# Screening crystals of space group Imm2 for a target maximum zone-centre phonon frequency without LO shift

The task was to identify which of 13 crystals of space group Imm2 has a maximum zone-centre phonon frequency without LO shift of 276 cm⁻¹ within 30 cm⁻¹. The maximum zone-centre phonon frequency without LO shift was computed successively for individual candidates with PET-OMAD-S+D3(BJ) in UPET. Below, each candidate is listed together with its known mean atomic mass.

| candidate | mean atomic mass (u) |
|---|---|
| In3SbAsP | 95.35 |
| B4PN3 | 14.53 |
| GaIn2AsN2 | 67.05 |
| YScGaN3 | 40.93 |
| GaIn2As3 | 87.35 |
| Hf3Si3N8 | 52.27 |
| GaIn2Sb3 | 110.77 |
| Al2In5SbAs6 | 85.67 |
| Al3SbAsP | 51.43 |
| GaB2Sb2As | 68.30 |
| GaIn2P3 | 65.38 |
| Al6GaAs6P | 50.87 |
| Zn3Te2Se | 88.39 |

For crystals of space group Imm2, earlier results indicate that the maximum zone-centre phonon frequency without LO shift is mostly lower where the mean atomic mass is higher. The search made use of this relation. The first candidate, GaIn2AsN2, gives a maximum zone-centre phonon frequency without LO shift of 573 cm⁻¹. The value lies above the target. The next candidate, Zn3Te2Se, has a higher mean atomic mass of 88.39 u and gives 228 cm⁻¹. Linear estimation from the two most recent results points to a mean atomic mass of about 85.42 u. Among the remaining crystals, Al2In5SbAs6, with 85.67 u, is closest and gave 350 cm⁻¹. Since the result is too high, GaIn2As3, whose mean atomic mass is higher at 87.35 u, was calculated next, giving 257 cm⁻¹. As this value matches the target within the tolerance, the search ends with this crystal, after four runs in total.